Calculations with rev-vdW-DF2 in VASP are made for one candidate at a time to find which of 10 crystals of space group I4/mmm has a minimum optical phonon frequency of 1053 cm⁻¹ to within 5 cm⁻¹.

Starting point: mean nearest-neighbour distance per candidate, from earlier calculations.

\begin{tabular}{lr}
\hline
candidate & mean nearest-neighbour distance (Å) \\
\hline
WAs2 & 2.675 \\
TiGe3 & 2.727 \\
HfH2 & 2.039 \\
LiI & 2.822 \\
Cd2Pd & 2.812 \\
LiBr & 2.613 \\
PdSn2 & 2.885 \\
LiCl & 2.467 \\
HgBr & 2.619 \\
LiF & 1.944 \\
\hline
\end{tabular}

The choice of candidates follows a trend seen earlier for crystals of space group I4/mmm. Where the mean nearest-neighbour distance is larger, the minimum optical phonon frequency is mostly lower.

Starting with LiI, the calculated minimum optical phonon frequency is 44 cm⁻¹.

The result is too low. HfH2, with a smaller mean nearest-neighbour distance (2.039 Å), follows and gives 1055 cm⁻¹.

That matches the target of 1053 cm⁻¹, so this crystal is the one sought. The search is complete after two runs.